In this section I try to find which of 12 crystals that contain platinum has a linear thermal expansion coefficient at 300 K of 9.1 ×10⁻⁶/K to within 0.2 ×10⁻⁶/K, calculating the linear thermal expansion coefficient at 300 K of one candidate after another with PBEsol in VASP. Earlier calculations provide the Debye temperature of all the candidates, and these values are collected in the following table.

```
candidate	structure	elastic Debye temperature (K)
PtRu2	CdI2 type	454.1
ScPt3	Cu3Au type	338.4
In2Pt	antifluorite	202.8
Pd3Pt	Cu3Au type	275.2
ZnPt	P4/mmm	304.0
PtRu3	Cu3Au type	515.1
Ti3Pt	Pm-3n	352.9
Al3Pt5	Cmmm	320.6
Al2CuPt	P-6m2	328.9
PtSn2	fluorite	187.9
AgPt	P4/mmm	236.9
YPtBi	half-Heusler	231.6
```

Among crystals that contain platinum, previous results suggest that when the Debye temperature is higher, the linear thermal expansion coefficient at 300 K is mostly smaller, so this relation was used to select candidates.

The search begins with In2Pt, for which the calculation gives 11.3 ×10⁻⁶/K.

This is too high, so the next candidate should have a higher Debye temperature: ZnPt, with a Debye temperature of 304.0 K, which gives 10.9 ×10⁻⁶/K.

The result is too high, which points to a higher Debye temperature. The next candidate is therefore Ti3Pt, with a Debye temperature of 352.9 K, and it gives 9.1 ×10⁻⁶/K.

That is within the tolerance, which identifies this crystal as the one being searched for.